## Crystal selection by mean nearest-neighbour distance among crystals that contain aluminium

Objective: identify which of 11 crystals that contain aluminium has a mean nearest-neighbour distance of 1.99 Å, within 0.03 Å. The mean nearest-neighbour distance is calculated for one candidate at a time with MACE-MPA-0 in MACE.

The following table gives the mean atomic mass of every candidate, which is available in advance.

\begin{tabular}{lrr}
\hline
candidate & structure & mean atomic mass (u) \\
\hline
Ti3Al2Co2 & C2/m & 45 \\
TiTaAl6 & C2/m & 49 \\
Al2In2AsP3 & Cmm2 & 56 \\
AlIn2SbAs2 & P3m1 & 88 \\
Al3CuP2Se2 & P-4m2 & 46 \\
AlInC3N6 & R3c & 24 \\
Al3In2BN6 & P3m1 & 34 \\
AlGaFe4B4 & Cmmm & 36 \\
AlRu & CsCl type & 64 \\
AlNi2Ag & P3m1 & 63 \\
LuAl3 & Cu3Au type & 64 \\
\hline
\end{tabular}

Earlier results for crystals that contain aluminium show that those with a higher mean atomic mass mostly have a larger mean nearest-neighbour distance. This guides the choice of candidates.

The search begins with TiTaAl6, which gives 2.67 Å.

Above target. Selecting a lower mean atomic mass: AlInC3N6, mean atomic mass 24 u, result 1.39 Å.

Assuming a linear relation between the last two points gives 36 u. The remaining candidate closest to this in mean atomic mass is AlGaFe4B4 (36 u). Its value is 1.99 Å.

The value lies within the tolerance around the target of 1.99 Å, so this crystal is the one sought.